Which of 12 films that contain strontium reaches an ionisation energy of 4.99 eV, within 0.20 eV, is settled by calculation. With PBEsol in GPAW, the candidates are treated one at a time. We begin from the band gap of the candidates, available from earlier calculations and listed below.

\begin{tabular}{lrrr}
\hline
candidate & crystal structure & film & band gap (eV) \\
\hline
SrClF(11-20) & P6\_3/mmc & 8.2 Å & 5.3 \\
SrHfO3(100) & I4/mcm & 11.4 Å & 4.0 \\
Sr2InPO6(110) & Fm-3m & 8.2 Å & 0.2 \\
BaSrZnAs2(11-20) & P3m1 & 4.4 Å & 0.3 \\
SrCu2SiS4(100) & I-42m & 6.1 Å & 1.5 \\
Sr2MgH6(10-10) & P-3m1 & 4.7 Å & 1.2 \\
Sr2ICl3(010) & – & 13 Å, I at the surface & 3.8 \\
Sr3Cd2S5(001) & – & 15 Å, Cd at the surface & 0.4 \\
SrZnTe2(110) & – & 9 Å, Zn at the surface & 0.2 \\
SrGaSiH(11-20) & P3m1 & 4.2 Å & 0.5 \\
SrCa2F6(100) & I4/mmm & 7.8 Å & 5.7 \\
Sr2IN(11-20) & R-3m & 4.0 Å & 1.1 \\
\hline
\end{tabular}

For films that contain strontium, previous results indicate that the band gap and the ionisation energy tend to rise together, those with a larger band gap mostly having a higher ionisation energy. We use this to pick candidates.

The first candidate is SrHfO3(100), whose ionisation energy comes out as 6.06 eV. The result lies above the target. We therefore turn to a crystal with a smaller band gap, namely SrCu2SiS4(100) (1.5 eV), and obtain 4.96 eV. This is the crystal we sought: SrCu2SiS4(100), with 4.96 eV, found after two runs.